# Progress report: searching crystals of space group P4/nmm that contain oxygen for a chosen band gap

We are looking for a crystal among 8 crystals of space group P4/nmm that contain oxygen whose band gap is 2.151 eV, to within 0.040 eV. Each candidate is calculated with optB88-vdW in CP2K, one after the other.

Below is the mean atomic mass of each candidate, which is available before any of the new calculations.

<table>
<tr><th>candidate</th><th>mean atomic mass (u)</th></tr>
<tr><td>WO3</td><td>58.0</td></tr>
<tr><td>CuO</td><td>39.8</td></tr>
<tr><td>MoSO</td><td>48.0</td></tr>
<tr><td>BiBrO</td><td>101.6</td></tr>
<tr><td>NiO</td><td>37.3</td></tr>
<tr><td>PtSO</td><td>81.0</td></tr>
<tr><td>SnO</td><td>67.4</td></tr>
<tr><td>CdSnO2</td><td>65.8</td></tr>
</table>

For crystals of space group P4/nmm that contain oxygen, previous results suggest that the mean atomic mass and the band gap tend to rise together: a higher mean atomic mass mostly means a larger band gap. The search makes use of this.

We started with MoSO, which gives 0.000 eV.

That is too low, so the next candidate should have a higher mean atomic mass. We chose PtSO, whose mean atomic mass is 81.0 u, and it gives 0.000 eV.

Too low. We therefore moved to a higher mean atomic mass and took BiBrO, with 101.6 u. It yields 2.132 eV.

The result lies close enough to 2.151 eV, which makes this crystal the one we wanted. The search ended after three runs.